**Searching crystals of space group R-3m that contain sulfur for a chosen volume per atom**

Our target is a volume per atom of 23.98 Å³, with a tolerance of 0.30 Å³, somewhere among 10 crystals of space group R-3m that contain sulfur. We calculate the candidates one by one with PBE in Quantum ESPRESSO 7.5.

The following table gives the known mean atomic mass of each candidate.

| candidate | mean atomic mass (u) |
|---|---|
| Mg6ZnS7 | 31.12 |
| NaYS2 | 44.00 |
| MnCuS2 | 45.65 |
| Rb2Al2SO3 | 38.12 |
| Sn2SeS | 87.11 |
| Sn3PbS4 | 86.45 |
| ZnSn3S4 | 68.72 |
| Al2Tl2SO3 | 67.85 |
| HgSn3S4 | 85.62 |
| SnPb4Se3S2 | 124.85 |

Among crystals of space group R-3m that contain sulfur, a higher mean atomic mass has mostly gone with a larger volume per atom in earlier results, and the search uses this to choose the next candidate.

The search begins with Sn3PbS4, whose volume per atom is 25.50 Å³.

The result is above the target. We move to a crystal with a lower mean atomic mass, ZnSn3S4 at 68.72 u, and obtain 22.77 Å³.

Too low, so we choose a higher mean atomic mass. The next candidate is HgSn3S4 (85.62 u), which gives 24.07 Å³.

HgSn3S4 meets the target with 24.07 Å³, after three runs.